## Search over biaxial strain in the (100) plane for a chosen density of SnO2 (I4_1/amd)

For SnO2 (I4_1/amd), the biaxial strain in the (100) plane is varied until the density reaches 6.759 g/cm³ within 0.020 g/cm³. All runs use rigid-ion Morse in LAMMPS. The set of permitted settings is limited to -4.5, -3, -1.5 and 0 %.

The first run, at 0 %, gives 6.307 g/cm³. The current value is too low. Since stretching a crystal usually lowers its density, the next run uses −3 %, which gives 6.601 g/cm³. From the last two runs, a linear estimate places the target at about −4.6 %. At −4.5 %, the nearest setting available, the result is 6.756 g/cm³. That lies within the tolerance, which ends the search.

The table below lists all runs described above, in the order in which they were made.

| strain (%) | density (g/cm³) |
|---|---|
| 0 | 6.307 |
| −3 | 6.601 |
| −4.5 | 6.756 |